## Looking through crystals that contain zinc for a given formation energy

Using MACE-MPA-0 in MACE 0.3.16, we calculate the formation energy of 16 crystals that contain zinc one by one until a value of -0.7823 eV/atom, within 0.0800 eV/atom, is found. The table below lists the mean nearest-neighbour distance of each candidate, as known from earlier calculations.

```
candidate      structure  mean nearest-neighbour distance (Å)
Mg5ZnS6           P4/mmm                                2.590
SrZn2AsP            P3m1                                2.633
Zn2SeS               R3m                                2.391
MgZn2CuO4             Cm                                1.979
Zn6Al3GaO12           Cm                                1.953
Zn4SnS5             R-3m                                2.585
CaLi4ZnSn2          R-3m                                2.803
Zn4Hg4TeSe3S4       P3m1                                2.461
LiZnAl4Fe2Ni4         Pm                                2.468
KZn4AsO3           P-6m2                                2.128
La2ZrZnO6          Fm-3m                                2.200
ScTaZnRe           F-43m                                2.770
Zn3Ge2            P4/mbm                                2.641
ZnCdHgTe3           Imm2                                2.790
Rb4ZnAsP             R3m                                2.973
Mn3Zn2Al          P4/mmm                                2.621
```

Among crystals that contain zinc, a larger mean nearest-neighbour distance mostly goes with a higher formation energy, as earlier results show. This tells us which candidates to try first.

The search opens with MgZn2CuO4, which gives -1.5900 eV/atom. Too low. Following the rule of thumb, we move to a larger mean nearest-neighbour distance and calculate Zn2SeS (2.391 Å), which gives -0.7577 eV/atom. Zn2SeS meets the target with -0.7577 eV/atom, after two runs.